There are 17 candidates, all crystals that contain zinc. The goal is a band gap of 2.273 eV, with a tolerance of 0.090 eV. Calculations use PBEsol in VASP, one crystal at a time. Known values of the mean nearest-neighbour distance, from earlier calculations, are as follows:

| candidate | structure | mean nearest-neighbour distance (Å) |
|---|---|---|
| Zn4CdHgS6 | Pm | 2.35 |
| Na2ZnPt | P4/mmm | 2.50 |
| ZnCr3N | Pm-3m | 2.04 |
| Zn2TeSe | P-6m2 | 2.71 |
| Zn3SeS2 | P6_3mc | 2.34 |
| Zn5Ni4Pt | C2/m | 2.48 |
| ZnInPS | R3m | 2.39 |
| Li2TiZnH8 | P-1 | 1.75 |
| Zn3CS | P3m1 | 2.20 |
| Ba2ZnMoO6 | Fm-3m | 2.13 |
| MgZnGeSnO6 | R3 | 1.95 |
| Na4Zn4SiSe2C | I4mm | 2.49 |
| MgZnCd2O4 | Pm | 2.02 |
| La2ZnSi3Ge3 | Amm2 | 2.56 |
| ZnCd3P8 | C222 | 2.32 |
| ZnNiAuPd | P4_222 | 2.59 |
| Mg3Zn4HgS8 | R3m | 2.36 |

Earlier results cover crystals that contain zinc. In these, the band gap is mostly smaller where the mean nearest-neighbour distance is larger. The search uses this as a guide.

Mg3Zn4HgS8 is calculated first. It gives 1.753 eV. The result is too low. Next is Ba2ZnMoO6, with a smaller mean nearest-neighbour distance (2.13 Å). It gives 2.226 eV. The result matches 2.273 eV. This crystal is the answer.